### The Fermi velocity of Cu3Pt (C2/m) as a function of shear strain between [100] and [010]

We want to find the shear strain between [100] and [010] at which Cu3Pt (C2/m) has a Fermi velocity of 6.651 ×10⁵ m/s, to within 0.004 ×10⁵ m/s. The calculations use PBEsol in Quantum ESPRESSO 7.5. Keep in mind that the runs are limited to 0, +2.25, +4.5 and +6.75 %.

At 0 %, the first result is 6.691 ×10⁵ m/s. We started at the edge of the range and landed too high. From here the search can only go one way, so we try +4.5 %. This gives 6.649 ×10⁵ m/s.

That is within the tolerance, so the search ends here after two runs. For exactly 6.651 ×10⁵ m/s, interpolation between the runs gives about +4.29 %.